**Effective hole mass as a selection criterion within crystals that contain hafnium**

The aim is to find, among 8 crystals that contain hafnium, a crystal whose effective hole mass is 0.55 mₑ to within 0.01 mₑ. The effective hole mass was computed with LDA in FLEUR MaX-R8.1, one candidate at a time. Before these calculations, the structures were relaxed with a different method, PBE+D3(BJ).

The table below gives the band gap for each candidate, as obtained in earlier calculations.

| candidate | structure | band gap (eV) |
|---|---|---|
| Hf3PtS8 | P2/m | 0.76 |
| HfIN | R-3m | 0.78 |
| HfNCl | R-3m | 2.07 |
| Hf2Sn2SeS7 | P3m1 | 0.35 |
| HfPtS4 | P2/m | 0.55 |
| Hf2SeS3 | P3m1 | 0.35 |
| ZrHfSn2S8 | P3m1 | 0.79 |
| HfPtSe2S2 | P2/m | 0.36 |

The choice is guided by earlier results for crystals that contain hafnium: those with a larger band gap mostly also have a larger effective hole mass. For the first candidate, Hf3PtS8, the calculation yields an effective hole mass of 0.57 mₑ. Since the result is too high, we moved to a smaller band gap and calculated HfPtS4 (0.55 eV), obtaining 0.55 mₑ. With this result, the crystal is identified after two runs.